This section asks which biaxial strain in the (0001) plane gives Al5InN6 (P3m1) a band gap of 1.25 eV, within 0.02 eV, and answers it with LDA calculations in Quantum ESPRESSO. Before these calculations, the structures were relaxed with r2SCAN. Calculations can be done at -3, -2, -1 and 0 % and at no other setting.

At 0 %, the first run gives 1.46 eV. A value that is too high at the outermost setting leaves a single direction open. The search therefore continues with -1 % and obtains 1.36 eV. The last two runs, joined by a straight line, point to about -2.1 %. At -2 %, the nearest setting available, the result is 1.26 eV. With this value the target of 1.25 eV is met, and no further run is needed.

For reference, the runs are listed below in the sequence in which they were performed.

```
strain (%),band gap (eV)
0,1.46
-1,1.36
-2,1.26
```